Using PBEsol in the unnamed plane-wave code, we look for the biaxial strain in the plane normal to [001] that brings the volume per atom of C (graphite) to 9.11 Å³, within 0.09 Å³. The answer has to come from a fixed set of settings, because runs are possible only at -3.41, -0.76, 0, +1.53 and +3.73 %.

We start with 0 % and obtain 8.59 Å³. The last value is too low, and stretching a crystal usually gives it more volume. So we step to +3.73 %, where the calculation returns 9.30 Å³. The target lies between the results at 0 % and +3.73 %, so we run next at +1.53 %, between the two. It gives 8.87 Å³. We find no setting within the tolerance. The results for +1.53 % and +3.73 % enclose the target, 9.11 Å³, and +3.73 % lies closest at 9.30 Å³. Drawing a straight line between the two, we estimate the target at about +2.76 %.